# Adjusting biaxial strain in the (100) plane to obtain a given volume per atom for Co4B3 (C2/c)

At which biaxial strain in the (100) plane does the volume per atom of Co4B3 (C2/c) come to 8.61 Å³, within 0.02 Å³? I settle this with PBE calculations in the unnamed code. The set of settings I can compute is fixed to -1.5, 0, +1.5 and +3 %, and no other setting can be checked.

At -1.5 %, the first calculation yields 8.14 Å³. The result so far is too low. Since stretching a crystal usually gives it more volume, I move to +1.5 %, which gives 8.45 Å³. Drawing a straight line through the last two runs puts the target at roughly +3.0 %. I take +3 %, the nearest available, and get 8.61 Å³. With this the target is met, and I close the search after three runs.